Task: find the pressure at which the lattice parameter a of Zr4Al3C6 (P6_3/mmc) reaches 3.3204 Å, within 0.0020 Å. We answer this with PBEsol calculations in VASP 6.6.1. You can run the calculation at 0, 2.5, 5 and 10 GPa, but at no other setting.

The search starts at 0 GPa, with a result of 3.3324 Å. With 2.5 GPa we get 3.3204 Å. We chose this setting because the last value was too high and pressure usually shortens the lattice parameters. This is close enough to 3.3204 Å. We stop after two runs.